**Finding the strain along [100] under uniaxial stress that gives Ba2SnPbO6 (P4/mmm) the wanted density**

The aim is to locate the strain along [100] under uniaxial stress for which Ba2SnPbO6 (P4/mmm) has a density of 7.487 g/cm³, accurate to 0.005 g/cm³, and MACE calculations at the MACE-MPA-0 level serve this purpose. Because runs can be performed only at -1.5, -0.75, 0, +0.75 and +1.5 %, the discussion that follows is confined to these settings.

At 0 %, the initial calculation yields 7.438 g/cm³. The result so far was too low, and since stretching a crystal usually lowers its density, the next run used −1.5 %, which gave 7.489 g/cm³. As this result falls within the tolerance around the target of 7.487 g/cm³, the search stopped at this point. Between the calculated settings, exactly 7.487 g/cm³ would correspond to roughly −1.441 %.